**Searching films that contain oxygen for a target electron affinity**

Which of 11 films that contain oxygen has an electron affinity of 4.14 eV, within 0.10 eV? We compute the electron affinity one candidate at a time with rSCAN in VASP. Prior to these runs, each structure was relaxed with PBEsol. The band gap of each candidate is known from earlier calculations and listed below.

```json
[
  {"candidate": "CaO(001)", "crystal structure": "–", "film": "14 Å, Ca at the surface", "band gap (eV)": 3.42},
  {"candidate": "Sc2O3(0001)", "crystal structure": "P-3m1", "film": "22.2 Å", "band gap (eV)": 4.10},
  {"candidate": "TaVO5(010)", "crystal structure": "P2_1/m", "film": "9.3 Å", "band gap (eV)": 1.39},
  {"candidate": "V2Cd2O7(110)", "crystal structure": "C2/m", "film": "16.3 Å", "band gap (eV)": 2.86},
  {"candidate": "SnO2(100)", "crystal structure": "P4_2/mnm", "film": "11.9 Å", "band gap (eV)": 1.93},
  {"candidate": "MgZnO2(11-20)", "crystal structure": "P3m1", "film": "9.8 Å", "band gap (eV)": 2.59},
  {"candidate": "TaNO(001)", "crystal structure": "P2_1/c", "film": "5.1 Å", "band gap (eV)": 2.26},
  {"candidate": "TiO2(010)", "crystal structure": "Pbca", "film": "13.8 Å", "band gap (eV)": 2.67},
  {"candidate": "YNbO4(100)", "crystal structure": "P2_1", "film": "10.2 Å", "band gap (eV)": 3.06},
  {"candidate": "HfO2(101)", "crystal structure": "P4_2/nmc", "film": "11.7 Å", "band gap (eV)": 4.73},
  {"candidate": "TiSiO4(001)", "crystal structure": "P2_1", "film": "4.8 Å", "band gap (eV)": 1.21}
]
```

Among films that contain oxygen, a larger band gap has mostly gone with a smaller electron affinity in earlier results. The choice follows this.

1. We start with Sc2O3(0001), which gives 3.15 eV.
2. Below the target, hence CaO(001) next, whose band gap of 3.42 eV is smaller. Result: 0.91 eV.
3. CaO(001) took the value further from the target despite its band gap, so the rule of thumb has limits here. We continue. Since the value is too low, we pick TiSiO4(001) with its smaller band gap (1.21 eV) and obtain 5.35 eV.
4. A linear estimate from the last two results points to a band gap near 1.81 eV, so we take SnO2(100) (1.93 eV), the nearest remaining, and get 6.59 eV.
5. Contrary to the rule of thumb, SnO2(100) moved the result away from the target. The band gap alone does not decide, and the search continues. Since the value is too high, we pick YNbO4(100) with its larger band gap (3.06 eV) and obtain 4.09 eV.

This lies close enough to the target of 4.14 eV, which makes this crystal the answer.